**On the strain along [001] under uniaxial stress required for a chosen maximum atomic spin moment in FeCoB2 (P2_1/m)**

For FeCoB2 (P2_1/m), we seek the strain along [001] under uniaxial stress that yields a maximum atomic spin moment of 1.14 μB to within 0.01 μB, by means of revPBE calculations in FLEUR MaX-R8.1. The calculations employ structures relaxed in advance with PBEsol. Runs are available exclusively at 0, +1.5, +3 and +4.5 %, and no intermediate settings were examined.

The search begins at 0 %, where the value is 1.06 μB. The starting setting lay at the end of the available range and produced a value that was too low. Only settings on one side are thus admissible, and +1.5 %, tested next, gives 1.10 μB. A linear estimate from the two latest runs gives approximately +3.0 %. Running at the nearest available setting, +3 %, yields 1.14 μB. This value meets the target within the tolerance, and no further calculations are required.